### Finding a crystal with a set minimum direct gap among crystals that contain gallium

This search covers 13 crystals that contain gallium. It looks for a minimum direct gap of 4.91 eV, within 0.20 eV. Each run is a PBE0 calculation in VASP for a single candidate. Structures were not relaxed in this step. They had been relaxed beforehand with PBE.

For each candidate, the mean atomic mass is already known. It is given below.

```
candidate   structure  mean atomic mass (u)
Ga2CdTe4          I-4                108.89
GaAlN2           P3m1                 31.18
AlGaInN3         P3m1                 42.26
TiGa2O5          C2/c                 33.41
AlGa2N3         P-3m1                 34.74
GaAgSeS    I2_12_12_1                 72.16
AlGa6Sb7           Cm                 92.69
GaInAs2         P-4m2                 83.60
GaInAsP          Pmm2                 72.61
AlGaInAs3        P3m1                 72.72
Sc2AlGaO6          R3                 28.26
VGaO4           I-4m2                 30.78
Y3Sc4GaN8          Pm                 39.27
```

Earlier results for crystals that contain gallium show a trend. Those with a higher mean atomic mass mostly have a smaller minimum direct gap. This guides the choice of candidates.

1. The first candidate is Ga2CdTe4. Its minimum direct gap comes out as 2.40 eV.
2. The last result is too low. A crystal with a lower mean atomic mass is next. This is GaAgSeS, with a mean atomic mass of 72.16 u. It gives 2.29 eV.
3. With GaAgSeS, the value moved the wrong way. So the mean atomic mass alone does not decide the outcome. Since the value is too low, GaAlN2 follows. Its mean atomic mass of 31.18 u is lower. The calculation gives 4.72 eV.

This is the crystal looked for. The search concludes.